The aim is to find, among 8 crystals with the rock-salt structure, a crystal whose lattice parameter a is 6.15 Å to within 0.05 Å. Candidates were calculated one after another using BLYP+D4 in the unnamed plane-wave code. For every candidate, the mean atomic mass is known beforehand and given below.

```
candidate  mean atomic mass (u)
MnSe                         67
SnTe                        123
LaSb                        130
SrO                          52
HfN                          96
SnSb                        120
TlF                         112
AgBr                         94
```

The selection is guided by earlier results for crystals with the rock-salt structure: in these, a higher mean atomic mass mostly goes with a larger lattice parameter a. The value obtained for TlF, the starting candidate, is 5.74 Å. As the result falls short of the target, the search moves to a higher mean atomic mass. The next candidate, LaSb (130 u), yields 6.53 Å. The last two results define a straight line. It reaches the target at a mean atomic mass of about 121 u. Among those left, SnSb is closest, at 120 u, and gives 6.17 Å. Since the value is within the tolerance, this crystal is identified as the one sought, and no further candidates need to be examined.